We searched for the strain along [110] under uniaxial stress that brought the uniaxial stress of SrHfO3 (I4/mcm) to -4.298 GPa, within 0.400 GPa, using r2SCAN calculations performed with VASP. The grid of settings comprised -1.5, -0.75, +0.75 and +1.5 % only.

At -0.75 %, the initial calculation yielded -2.157 GPa. Because more stretching needs more tensile stress, and the result up to that point was too high, -1.5 % was chosen next. It gave -4.420 GPa. With this result inside the tolerance, the search ended. An interpolation of the results indicated that exactly -4.298 GPa would be obtained at roughly -1.460 %.